Using SevenNet-0 in SevenNet, we calculate the mean nearest-neighbour distance of 16 crystals that contain oxygen one at a time until one reaches 1.831 Å, within 0.020 Å.

The table below lists the mean atomic mass of each candidate, which is already known.

| candidate | mean atomic mass (u) |
|---|---|
| Y2AlGaO6 (R-3) | 37 |
| NaLaRu2O6 (I-42m) | 46 |
| Ba2CaNb4PbO12 (I4/mmm) | 54 |
| Hf3SnO8 (C2/m) | 65 |
| Hf2TiGeO8 (Cm) | 50 |
| TaV2MoO8 (Cmmm) | 42 |
| ScCuSn2O6 (Amm2) | 44 |
| ZnCd2CuO4 (Pm) | 52 |
| TiGe3O8 (P2/m) | 33 |
| Y3AlO6 (Cmc2_1) | 39 |
| Ba2TiNbO6 (P4/mmm) | 51 |
| Fe2TeSO8F2 (C2) | 31 |
| KSrCO3F (P-6m2) | 29 |
| KNbO3 (cubic perovskite) | 36 |
| Sc2Ge2O7 (C2/m) | 32 |
| TiSi2SnO8 (P-4m2) | 29 |

Among crystals that contain oxygen, a higher mean atomic mass has mostly gone together with a larger mean nearest-neighbour distance in earlier results, and the search makes use of this.

A first calculation on TiGe3O8 yields 1.913 Å. This is too high, so a crystal with a lower mean atomic mass is chosen next: KSrCO3F, with a mean atomic mass of 29 u. It gives 1.847 Å. Since this result falls within the tolerance, this is the crystal that was sought, found after two runs.